### Searching crystals of four elements for a wanted mean nearest-neighbour distance

Among 10 crystals of four elements, which one reaches a mean nearest-neighbour distance of 1.710 Å, to within 0.030 Å? Candidates are calculated one by one with CHGNet 0.3.0+D3(BJ) in the chgnet package.

Here is the mean atomic mass of each candidate, known beforehand.

| candidate | structure | mean atomic mass (u) |
|---|---|---|
| Sc3Ga3WO12 | R3 | 37.9 |
| BaSrTi2O6 | P4/mmm | 41.7 |
| ZrHf3Si4S4 | I4mm | 72.3 |
| Li2BeSiO4 | Pc | 14.4 |
| SrCaTi2O6 | Cmcm | 31.9 |
| Sr2HfSnO6 | P4/m | 56.8 |
| BaCaTi2O6 | P4/mmm | 36.9 |
| CsKMnF4 | I4mm | 43.3 |
| SiGeN2O | Cm | 28.9 |
| MnBi2Te2Se2 | R-3m | 126.6 |

For crystals of four elements, those whose mean atomic mass is higher have mostly had a mean nearest-neighbour distance that is larger as well, according to earlier results. That guides which candidate comes next.

I start with Sc3Ga3WO12, which gives 1.952 Å. Since the value is too high, a lower mean atomic mass is needed. Li2BeSiO4 has 14.4 u and gives 1.713 Å. This is the crystal that was looked for, so the search ends here.